For NbSiC2 (R3m), we search for the strain along [1-100] under uniaxial stress that gives a transverse strain of 0.37 %, within 0.04 %, using PBEsol as implemented in GPAW. We compute this quantity only at -1.5, -0.75, +0.75 and +1.5 %.

We start at −0.75 % and obtain 0.18 %. With the current value too low, we turn to −1.5 %, because a crystal that is stretched in one direction usually shrinks across it. This run yields 0.37 %. With this value inside the tolerance around the target of 0.37 %, the search concludes.